**Screening of crystals of three elements for a target effective hole mass**

Target: an effective hole mass of 0.283 mₑ within 0.070 mₑ, among 8 crystals of three elements. Each candidate was calculated individually with LDA using SIESTA. Earlier calculations give the following values of the band gap for the candidates.

```
candidate	structure	band gap (eV)
MgSnO3	R32	2.2
ScAlN2	C2/m	0.6
Mo4Se5S3	Pm	0.7
TaNO	C2/m	2.2
AlIn3Se4	Cm	0.5
PbZrO3	P4mm	2.1
Zr3GeO8	Amm2	2.4
In3BiO6	R3	1.7
```

The choice of candidates relied on earlier results for crystals of three elements, in which the effective hole mass is mostly larger where the band gap is larger. The first candidate is Zr3GeO8, with an effective hole mass of 1.476 mₑ. This is above the target, so a crystal with a smaller band gap was chosen next: Mo4Se5S3, whose band gap is 0.7 eV. It gives 0.931 mₑ. The value lies above the target. AlIn3Se4, whose band gap is smaller at 0.5 eV, was calculated next and gives 0.156 mₑ. A straight line through the last two results puts the target at a band gap of about 0.5 eV. Of the remaining candidates, ScAlN2 (0.6 eV) comes nearest and gives 0.415 mₑ. The search was stopped after four runs. According to the results so far and the rule used to select candidates, the sought crystal should have a band gap in the range 0.5 eV to 0.6 eV. No untried candidate lies in this range, and the closest value obtained was 0.156 mₑ, for AlIn3Se4.